Among 12 crystals that contain indium, we look for one with an effective electron mass of 0.52 mₑ within 0.02 mₑ, calculating the effective electron mass with r2SCAN in VASP for one candidate at a time.

Previous calculations already determine the minimum direct gap for every candidate, which the table summarises.

```
candidate	structure	minimum direct gap (eV)
AlInSe3	R-3	0.87
Cs3RbLi2In2Cl12	R3m	3.99
ScInN2	I-42d	2.70
Al3In2B3N8	Pm	2.38
Cs3RbLi2In2I12	R3m	1.46
LaInAu2O4	C2/m	1.83
Sc2AlIn3N6	P2/m	1.67
AlIn4Sb5	Cm	0.39
KInTe2	I4/mcm	1.56
Ba2YInSe5	Cmc2_1	1.62
Sc2Al2In3N7	R3m	2.51
YSc2InN4	Pmmm	1.14
```

For crystals that contain indium, earlier results link a larger minimum direct gap to a mostly larger effective electron mass, and the search relies on this link.

The search starts at Sc2AlIn3N6, whose effective electron mass is 0.17 mₑ. The result is too low. A larger minimum direct gap points to ScInN2, with 2.70 eV, and the calculation gives 0.45 mₑ. Since the result is too low, the next candidate has a larger minimum direct gap. We choose Cs3RbLi2In2Cl12 (3.99 eV) and obtain 0.85 mₑ. After three runs, the search ends without a match. The results so far and the rule that guides the search place the wanted crystal at a minimum direct gap between 2.70 eV and 3.99 eV, yet none of the untried candidates falls in this range. The closest result is that of ScInN2, at 0.45 mₑ.